### Finding a crystal with a given formation energy among crystals of space group C222 that contain tungsten

Here is a search problem. Which of these 14 crystals of space group C222 that contain tungsten has a formation energy of -0.1056 eV/atom to within 0.0200 eV/atom? We answer it with UPET at the PET-MAD-S 1.6 level, one candidate after another. For each candidate, the mean nearest-neighbour distance is known from earlier calculations and is shown in the table.

| candidate | mean nearest-neighbour distance (Å) |
|---|---|
| W2MoGe6 | 2.6394 |
| Zr2TiWSi8 | 2.5825 |
| NbGa6W2 | 2.6114 |
| ZrTaW2Si8 | 2.5633 |
| W2MoSi6 | 2.5577 |
| Ti2WSi6 | 2.5300 |
| Ti2WGe6 | 2.6336 |
| V2WGe6 | 2.5863 |
| NbW2Ge6 | 2.6419 |
| Ta2WGe6 | 2.6473 |
| Nb2WGe6 | 2.6495 |
| NbW2Si6 | 2.5500 |
| NbAl6W2 | 2.6295 |
| Hf2TiWSi8 | 2.5740 |

This trend holds for crystals of space group C222 that contain tungsten in earlier results: a larger mean nearest-neighbour distance mostly comes with a higher formation energy. It helps us decide which candidate to try. First up is Hf2TiWSi8, with a result of -0.4001 eV/atom. Since the result is too low, NbW2Ge6 comes next. Its mean nearest-neighbour distance of 2.6419 Å is larger. The calculation gives 0.0046 eV/atom. Using a linear estimate through the last two points, we aim for a mean nearest-neighbour distance of about 2.6234 Å. That leads us to NbAl6W2, with 2.6295 Å, and the result is -0.0967 eV/atom. This crystal fits the target, and the search is done.